A search among crystals of two elements for a given volume per atom

Among 10 crystals of two elements, a crystal is sought whose volume per atom is 10.84 Å³, to within 0.60 Å³. For this purpose the volume per atom is calculated candidate by candidate with PBEsol+D4 using GPAW 26.7.0. The candidates are listed below together with their mean atomic mass, which is already known.

| candidate | structure | mean atomic mass (u) |
|---|---|---|
| PdTe | NiAs type | 117.0 |
| ZrO2 | fluorite | 41.1 |
| InTe | rock salt | 121.2 |
| Fe2Ge | P6/mmm | 61.4 |
| CdSe | zinc blende | 95.7 |
| ZrC | rock salt | 51.6 |
| ZnSe | zinc blende | 72.2 |
| AgPt3 | Cu3Au type | 173.3 |
| RuSi | CsCl type | 64.6 |
| TiSe | NiAs type | 63.4 |

Among crystals of two elements, earlier results indicate that the volume per atom is mostly larger where the mean atomic mass is higher. The candidates are selected with this in mind.

The first candidate is AgPt3, for which a volume per atom of 15.03 Å³ is obtained. To lower the result, a crystal with a lower mean atomic mass is required, and InTe, with 121.2 u, is selected. It gives 28.30 Å³. The calculation for InTe leads away from the target, contrary to the rule of thumb. Other factors besides the mean atomic mass must be involved, and the search is resumed. A crystal with a lower mean atomic mass is needed because the last value is too high. The choice falls on ZrO2 (mean atomic mass 41.1 u), which gives 10.64 Å³. With this, the crystal that was sought has been found.